There are 12 crystals that contain chlorine to choose from. The aim is an effective electron mass of 0.348 mₑ, within 0.010 mₑ. Candidates are calculated one after the other with PBEsol in VASP. We begin with known results. Earlier calculations provide the band gap of each candidate, as listed below.

```json
[
  {"candidate": "K2PdBr3Cl", "structure": "Amm2", "band gap (eV)": 1.19},
  {"candidate": "Cs5Br2Cl3", "structure": "Immm", "band gap (eV)": 4.41},
  {"candidate": "CsCuCl2", "structure": "P4/nmm", "band gap (eV)": 1.51},
  {"candidate": "Tl2AgBiCl6", "structure": "Fm-3m", "band gap (eV)": 1.51},
  {"candidate": "CaH12Cl2O6", "structure": "P321", "band gap (eV)": 5.07},
  {"candidate": "Na3BrCl2", "structure": "P-6m2", "band gap (eV)": 3.85},
  {"candidate": "KNaCl2", "structure": "Cmcm", "band gap (eV)": 3.43},
  {"candidate": "Cs2Tl2Br3Cl3", "structure": "Fmm2", "band gap (eV)": 0.36},
  {"candidate": "K3BaSe2Cl", "structure": "P4/mmm", "band gap (eV)": 1.06},
  {"candidate": "K2AgBiCl6", "structure": "Fm-3m", "band gap (eV)": 1.56},
  {"candidate": "In2BrCl", "structure": "Amm2", "band gap (eV)": 0.65},
  {"candidate": "CsPbBrCl2", "structure": "P4/mmm", "band gap (eV)": 1.52}
]
```

Earlier results suggest a rule that holds for crystals that contain chlorine. Where the band gap is larger, the effective electron mass is mostly larger as well. We follow this rule in choosing candidates.

First, KNaCl2 is calculated. Its effective electron mass is 0.441 mₑ. The result lies above the target. We therefore turn to a crystal with a smaller band gap: K2AgBiCl6, at 1.56 eV. Its value is 0.367 mₑ. A straight line through the two latest results suggests a band gap of about 1.08 eV. Since K3BaSe2Cl lies nearest, at 1.06 eV, it is calculated next. The value is 0.352 mₑ. This is the crystal we were looking for.